### A wanted lattice parameter a for RuO2 (rutile), reached by changing the pressure

The lattice parameter a of RuO2 (rutile) should reach 4.4630 Å within 0.0020 Å. The pressure is varied to find the point. Method: GFN1-xTB, program: tblite. Calculations can be done for 0, 1.5, 3 and 4.5 GPa and for no other settings.

The first run is at 1.5 GPa. It gives 4.4759 Å. Current value: too high. Since pressure usually shortens the lattice parameters, the search moves toward 4.5 GPa. The run at 4.5 GPa gives 4.4483 Å.

Drawing a straight line through the two latest runs points to about 2.9 GPa. So the next run is at 3 GPa, which gives 4.4619 Å. This is close enough. The search is complete after three runs.